Finding a crystal with a chosen work function among films that contain tellurium

Among 12 films that contain tellurium, I want one whose work function is 5.279 eV, within 0.050 eV. I run PBE in Quantum ESPRESSO 7.5, one candidate after another.

From previous calculations, the candidates have the following mean nearest-neighbour distances:

| candidate | crystal structure | film | mean nearest-neighbour distance (Å) |
|---|---|---|---|
| Au2Ge2Te5(11-20) | P-3m1 | 6.3 Å | 2.726 |
| TeS2(001) | – | 10 Å, S at the surface | 2.585 |
| LiGaCuPTe(110) | – | 10 Å, Cu at the surface | 2.479 |
| Pd3Te4S2(10-10) | – | 11 Å, S at the surface | 2.565 |
| Pd2TeSe(11-20) | P-6m2 | 6.1 Å | 2.608 |
| PtTeSe(11-20) | P-3m1 | 7.8 Å | 2.562 |
| NbTe4(110) | P4/mcc | 9.4 Å | 2.859 |
| ZrTe(001) | Pnma | 14.0 Å | 2.887 |
| Pb3TeSe2(010) | C2/m | 6.7 Å | 3.067 |
| Nb4AlTe8(001) | F-43m | 5.6 Å | 2.732 |
| MnZnTe2(10-10) | P-3m1 | 14.2 Å | 2.810 |
| PdSbTe(001) | P2_13 | 10.0 Å | 2.689 |

For films that contain tellurium, I know from earlier results that the work function is mostly smaller when the mean nearest-neighbour distance is larger. I pick candidates accordingly. Starting with NbTe4(110): 4.110 eV. Below target. The next choice is Pd3Te4S2(10-10), with a smaller mean nearest-neighbour distance of 2.565 Å, giving 5.255 eV. This crystal fits, which ends the search.